Which of 11 crystals of space group Cm that contain sulfur has a minimum direct gap of 1.338 eV, within 0.040 eV? The minimum direct gap is calculated for one candidate at a time with rev-vdW-DF2 in VASP 6.6.1. Earlier calculations give the volume per atom for every candidate, as the following table shows.

| candidate | volume per atom (Å³) |
|---|---|
| Mo2Te3S | 23.7 |
| Sc4Te3S3 | 25.1 |
| Mo4Se5S3 | 19.6 |
| W2Se3S | 20.1 |
| W4Te7S | 24.6 |
| Sb4Te3S3 | 28.4 |
| Cd3HgS4 | 25.8 |
| BiSbTe2S | 30.6 |
| PtSnSe2S2 | 22.5 |
| Al8Te2Se3S3 | 25.5 |
| In6TeSe2S3 | 29.4 |

Earlier results for crystals of space group Cm that contain sulfur show that those with a larger volume per atom mostly have a smaller minimum direct gap. This guides the choice of the next candidate.

The first run is for Cd3HgS4 and gives 0.523 eV.

The value is too low, so the search turns to a smaller volume per atom: Mo4Se5S3, at 19.6 Å³, gives 1.359 eV.

The result matches the target of 1.338 eV within the tolerance, and this crystal is the one sought. The search ends after two runs.